Suppose we need RbYS2 (R-3m) with a band gap of 1.993 eV, within 0.010 eV. Which biaxial strain in the (0001) plane achieves this? Calculations with PBEsol in GPAW will tell. Calculations are available only at the following settings: -3, -2, -1 and 0 %.

Starting at 0 %, the calculation yields 2.154 eV.
Here the first result is too high, and it came from an extreme setting. That leaves settings on one side only. Taking −2 % next, we obtain 1.999 eV.
Since this result is within the tolerance of the target, no further run is needed.